Control of the in-plane stress of NaAlSi (P4/nmm) by biaxial strain in the (001) plane

At which biaxial strain in the (001) plane does the in-plane stress of NaAlSi (P4/nmm) reach 1.65 GPa, within 0.20 GPa? We answer this with PBE+D3(BJ) calculations in GPAW. The accessible settings are restricted to -2, -1, +1 and +2 %.

The run at +1 % returns 1.12 GPa.

The value is too low. Since more stretching needs more tensile stress, the next setting is +2 %, which gives 2.11 GPa. Between the adjacent settings +1 % and +2 %, the result crosses the target of 1.65 GPa without either falling within tolerance. +2 % is closest, with 2.11 GPa. Linear interpolation gives about +1.5 %.